**Control of the mean nearest-neighbour distance of Si2GeC (Cm) by biaxial strain in the (010) plane**

We sought the biaxial strain in the (010) plane at which the mean nearest-neighbour distance of Si2GeC (Cm) reaches 2.035 Å, within 0.002 Å, using PBEsol calculations in GPAW 26.7.0. The calculations are limited to -2, -1, 0, +1 and +2 %.

The initial run at 0 % resulted in 2.039 Å.

So far the result is too high. It is known that stretching a crystal usually moves its atoms apart. The search therefore moves to -1 %. There the value is 2.030 Å.

No available setting meets the tolerance. The results for -1 % and 0 %, two adjacent settings, lie on either side of 2.035 Å. The better of these is 0 %, giving 2.039 Å. Interpolating linearly between them, the target would be reached at about -0.4 %.